Adjustment of the isotropic strain for a chosen volume per atom of GaN (zinc blende)

Calculations with the unnamed code at the r2SCAN level were used to find the isotropic strain for which the volume per atom of GaN (zinc blende) lies within 0.03 Å³ of 10.47 Å³. Only a fixed set of settings could be run, namely -3, -2.5, -2, -1.5, -1, -0.5 and 0 %.

A first run at 0 % resulted in 11.37 Å³. The last result was too high, and because a stretched lattice has more volume per atom, the following run used -1.5 %. It returned 10.87 Å³. The last two runs, joined by a straight line, point to about -2.70 %. I therefore calculated at -2.5 % and obtained 10.54 Å³. The last step went the right way but not far enough, so I continued to -3 %, which gave 10.38 Å³. The search ended without a match. The target of 10.47 Å³ falls between the results for the neighbouring settings -3 % and -2.5 %, but both lie outside the tolerance. I report -2.5 % as the closest, at 10.54 Å³, and linear interpolation places the target near -2.72 %.